Locating a crystal with a set maximum gap near the Fermi level among point defects in crystals that contain magnesium

Calculations with HSE06 in the unnamed plane-wave code are made for one candidate at a time to find which of 9 point defects in crystals that contain magnesium has a maximum gap near the Fermi level of 3.26 eV to within 0.20 eV.

For each candidate, the distance to the site's neighbours from earlier calculations is as follows.

| candidate | crystal structure | defect | mean distance to neighbours (Å) |
|---|---|---|---|
| MgSiO3 | Pnma | S-doped, cell of 40 atoms | 2.1885 |
| MgO | rock salt | Te-doped, cell of 54 atoms | 2.3466 |
| BaMg2P2O8 | R-3 | 25% As | 1.6830 |
| Mg2Zn2Hg3Te7 | Cm | 14.3% Sb | 2.7692 |
| Mg3Nb6O11 | P-3m1 | As-doped, cell of 40 atoms | 2.4942 |
| MgTa2O6 | P4_2/mnm | P-doped, cell of 36 atoms | 2.3874 |
| MgSe | wurtzite | Sb-doped, cell of 48 atoms | 2.9033 |
| MgCd2Hg2Te5 | I-4m2 | Sb-doped, cell of 30 atoms | 2.7449 |
| Mg3Pb4Se4S3 | R3m | Cl-doped, cell of 42 atoms | 3.0126 |

For point defects in crystals that contain magnesium, earlier results link a larger distance to the site's neighbours to a mostly smaller maximum gap near the Fermi level. The next candidate is chosen on that basis.

1. First candidate: P-doped MgTa2O6. Calculated maximum gap near the Fermi level: 1.94 eV.
2. The result is too low. S-doped MgSiO3, with a smaller distance to the site's neighbours (2.1885 Å), follows and gives 6.01 eV.
3. Linear estimate from the last two points: distance to the site's neighbours about 2.3229 Å. The closest remaining candidate is Te-doped MgO, at 2.3466 Å, which yields 2.64 eV.

Search stopped. Judging by the results and the rule that guided the search, the distance to the site's neighbours of the wanted crystal should lie between 2.1885 Å and 2.3466 Å. None of the candidates left untried has a distance to the site's neighbours in that range. The closest result came from Te-doped MgO, at 2.64 eV. In total, three runs were made.